Here I determine the biaxial strain in the (110) plane at which WMoO6 (P4/nmm) reaches a density of 5.49 g/cm³, within 0.01 g/cm³, by calculation with PET-MAD-S 1.6 in UPET. I can only carry out calculations at -0.5, 0, +0.5 and +1 % and at no other setting.

I start at 0 %, which gives 5.54 g/cm³.

With the value too high, I use the fact that stretching a crystal usually lowers its density and pick +0.5 % next. This gives 5.49 g/cm³. This satisfies the tolerance, so no further run is needed.